Finding the uniaxial strain along z that gives Cu2ZnSnS4 (I-4) a set energy above the undeformed crystal

We calculate the energy above the undeformed crystal of Cu2ZnSnS4 (I-4) with PBE in the unnamed plane-wave code at several values of the uniaxial strain along z until it equals 3.0 meV/atom within 0.2 meV/atom. The available settings are +0.75, +1.5, +2.25 and +3 %, and no others.

Start at +3 %, which gives 5.1 meV/atom.

Because the energy rises as the crystal is deformed further, a value that is too high calls for +1.5 %. Result: 1.3 meV/atom.

Bracketed by +1.5 % and +3 %, the target is sought at +2.25 %, which gives 2.9 meV/atom.

The target of 3.0 meV/atom is met within the tolerance, and the search stops here.